**Lattice parameter c of ZrPbSeO2 (P4/mmm) versus pressure: search for a target value**

For ZrPbSeO2 (P4/mmm), the pressure giving a lattice parameter c of 5.4371 Å (within 0.0100 Å) is determined by PW91 calculations in VASP 6.6.1. Results can be obtained for 0, 2.5, 5, 7.5 and 10 GPa, but not for intermediate or other settings.

At 0 GPa, the first run yields 5.5218 Å. The value so far is too high. Since pressure usually shortens the lattice parameters, the next setting is 2.5 GPa, which gives 5.4398 Å. This is within tolerance of the target, 5.4371 Å, and the search ends after two runs.